### Finding a wanted minimum direct gap among crystals of space group Pmm2

Which of 13 crystals of space group Pmm2 reaches a minimum direct gap of 3.71 eV, within 0.10 eV? GLLB-SC calculations in GPAW 26.7.0 test one candidate at a time. The structures were relaxed beforehand with PBEsol, a different method.

Known mean atomic mass of the candidates:

| candidate | mean atomic mass (u) |
|---|---|
| ZnCdSeS | 72.2 |
| Li2HfPbSe4 | 89.4 |
| AlGaSbAs | 73.3 |
| BeCd2HgTe4 | 118.1 |
| SrTi2PbO6 | 48.7 |
| AlInSbP | 73.6 |
| BeCd2HgSe4 | 93.8 |
| HfTiPb2O6 | 73.7 |
| ZrSnPb2O6 | 72.0 |
| Ta2O5 | 63.1 |
| BeCd2HgS4 | 70.3 |
| Zn2Cd4Te5Se | 108.1 |
| AlInAsP | 61.9 |

Among crystals of space group Pmm2, those whose mean atomic mass is higher have mostly shown a smaller minimum direct gap in earlier results. The search uses this as a guide.

1. First candidate: BeCd2HgTe4, with a minimum direct gap of 1.29 eV.
2. The result is too low. Next comes Li2HfPbSe4, whose mean atomic mass is lower (89.4 u). It gives 1.24 eV.
3. Moving away from the target, Li2HfPbSe4 shows that mean atomic mass is not the only factor. The search goes on. Since the result falls short of the target, the next candidate is chosen with a lower mean atomic mass. This is AlInAsP, with a mean atomic mass of 61.9 u, and its calculation yields 2.11 eV.
4. To go up, the next choice is SrTi2PbO6, whose mean atomic mass of 48.7 u is lower. It gives 3.76 eV.

The result meets the target of 3.71 eV, which ends the search with this crystal.